Sought here is the shear strain between [1-100] and [11-20] at which Al4C3 (R-3m) attains a minimum direct gap of 1.837 eV, within 0.010 eV, as calculated with PBEsol in Quantum ESPRESSO. Calculations can only be run at 0, +1.2, +2.4 and +3.6 %.

The search begins at 0 %, which gives 1.950 eV. A value that is too high, from a first run at an extreme setting, leaves settings on one side only. Next in line was +1.2 %, which gave 1.914 eV.

From a linear estimate through the last two runs, the target lies at about +3.8 %. The closest setting, +3.6 %, gives 1.818 eV. With the target bracketed by +1.2 % and +3.6 %, the run at +2.4 % follows, giving 1.868 eV. The search ends without a match. Between +2.4 % and +3.6 %, which are neighbours among the available settings, the target of 1.837 eV is bracketed, yet both results miss the tolerance. The nearer one belongs to +3.6 % (1.818 eV), and linear interpolation puts the target at about +3.1 %.